Which biaxial strain in the (11-20) plane gives Ti2SiN (R-3m) the Fermi velocity we want

For Ti2SiN (R-3m), I searched for the biaxial strain in the (11-20) plane that gives a Fermi velocity of 4.06 ×10⁵ m/s, within 0.01 ×10⁵ m/s. The runs used r2SCAN in GPAW. The runs are limited to 0, +0.75, +1.5 and +2.25 %.

I started at +1.5 %. That gives 4.11 ×10⁵ m/s.

The value is above the target. With a single run the direction is unclear, so I tried 0 %. That gives 4.22 ×10⁵ m/s.

A linear estimate through the last two runs points to about +2.18 %. +2.25 % is the nearest setting available, and it gives 4.06 ×10⁵ m/s.

That is close enough to the target of 4.06 ×10⁵ m/s, and I stopped there.